At what share of Ga replaced by In does the volume per atom of AlGa4Sb5 (Cm) come to 30.69 Å³ (within 0.30 Å³)? To find out, we ran r2SCAN calculations in VASP. Runs can only be done at the following settings: 0, 37.5, 62.5, 75 and 100 %.

Our first run is at 75 %, with a result of 32.71 Å³.
The value is too high, but one run does not show the direction. We try 37.5 % next and get 30.79 Å³.
The target of 30.69 Å³ is met within the tolerance, and the search ends here.